This section describes a search for the biaxial strain in the (010) plane that brings the mean nearest-neighbour distance of AlGa2In2P5 (Cm) to 2.4040 Å, with a tolerance of 0.0030 Å. All runs use PBEsol in VASP. Calculations can be performed only at -2, -1, 0, +1 and +2 %.

The search is started at 0 %, where 2.3899 Å is found.
The next setting is +2 %, since the value so far is too low and stretching a crystal usually moves its atoms apart. The run with +2 % returns 2.4172 Å.
A linear estimate places the target at about +1.0 %. Since +1 % is the nearest setting available, the next run is made there, with a result of 2.4043 Å.
The search therefore ends, the target of 2.4040 Å having been reached within the tolerance after three runs.